We look for the share of Al replaced by Sc at which Al3GaB2N6 (Cm) has an electronic permittivity of 4.93. A deviation of up to 0.10 is accepted. The calculations use PBE in the unnamed plane-wave code. Calculations are available only at 0, 33.3, 66.7 and 100 %.

The first setting tried is 33.3 %. The calculation gives 5.69.

This is too high. With one run, the right direction is unknown. The second run uses 66.7 %. Its result is 6.38.

The change moved away from the target. So the search turns to 0 %, on the other side. The result is 4.99.

With 4.99 at 0 %, the target is met. The search took three runs.